### Finding the biaxial strain in the (001) plane that gives Ta3NbO10 (Pmm2) a target minimum direct gap

At which biaxial strain in the (001) plane does the minimum direct gap of Ta3NbO10 (Pmm2) come to 2.356 eV, within 0.006 eV? To answer this, PBE calculations are run in VASP 6.6.1 at several settings. Calculations are possible at 0, +0.5, +1 and +1.5 %. Settings in between these values are not covered.

The starting point is 0 %, and the result there is 2.474 eV. The first run used the setting at one end of the available range, and its result was too high. Only settings on one side of it remain, so the next run uses +0.5 %, which gives 2.442 eV.

A linear estimate from the last two results places the target near +1.84 %. The next run is therefore at +1.5 %, the closest setting available, and it gives 2.359 eV. This value matches 2.356 eV within the tolerance, which ends the search.

For reference, the following table gives each run in sequence, as it was performed.

```
strain (%)	minimum direct gap (eV)
0	2.474
0.5	2.442
1.5	2.359
```